### Search over strain along [11-20] under uniaxial stress for a target mean nearest-neighbour distance in LiTiSnBiO6 (R3)

This entry tracks a search over strain along [11-20] under uniaxial stress for LiTiSnBiO6 (R3). The target is a mean nearest-neighbour distance of 2.005 Å within 0.001 Å, and each run uses PET-OMat-S in UPET 0.3.1. Of all possible settings, only 0, +0.75, +1.5 and +2.25 % can be used in a run.

The search starts at 0 %, which gives 2.034 Å. With the starting run at the edge of the range and its value too high, all remaining candidates lie on one side. Result for +1.5 %: 2.010 Å. Not far enough yet. Continuing to +2.25 % yields 2.004 Å. This meets the tolerance. Search finished. Exactly 2.005 Å would correspond to about +2.125 %, interpolated between runs.